### Searching crystals of space group I2_12_12_1 for a chosen band gap

We have 13 crystals of space group I2_12_12_1 and want one whose band gap is 0.602 eV, plus or minus 0.050 eV. One candidate at a time, we calculate it with PBEsol in VASP. From earlier calculations, we already know the formation energy of each candidate:

| candidate | formation energy (eV/atom) |
|---|---|
| InCuAsCl | -0.225 |
| AlCuTeS | -0.501 |
| InAgTeSe | -0.285 |
| ZnSiSbP | -0.056 |
| ZnPbSbP | 0.095 |
| MgGeAsP | -0.259 |
| BeGeAsP | -0.209 |
| SiSeS | -0.529 |
| ZnPbSbAs | 0.070 |
| GaSbAsN | 0.122 |
| AlBSbP | 0.056 |
| InAuTeS | -0.195 |
| AlCuSeS | -0.714 |

So for crystals of space group I2_12_12_1, the earlier results suggest a rule: when the formation energy is higher, the band gap is mostly smaller. We use that to pick candidates.

First we calculate GaSbAsN. The result is 0.000 eV. Since that's too low, we look for a lower formation energy. For ZnSiSbP the formation energy is -0.056 eV/atom, and the result is 0.369 eV. A linear estimate from the last two results points to a formation energy of roughly -0.168 eV/atom. So we take InAuTeS, whose formation energy is -0.195 eV/atom, and get 0.000 eV. The rule of thumb doesn't hold for InAuTeS: the result got further from the target, so other things matter besides the formation energy. We're under the target, so the next candidate should have a lower formation energy. AlCuTeS has -0.501 eV/atom, and it comes out at 0.715 eV. Too high. We go to a higher formation energy and take MgGeAsP, whose formation energy is -0.259 eV/atom. That gives 1.157 eV. Against what the rule of thumb suggests, MgGeAsP takes us further from the target, which shows the formation energy isn't the whole story. Since that's too high, we look for a higher formation energy. For BeGeAsP the formation energy is -0.209 eV/atom, and the result is 0.588 eV. So this crystal is the match, and the search ends after six runs.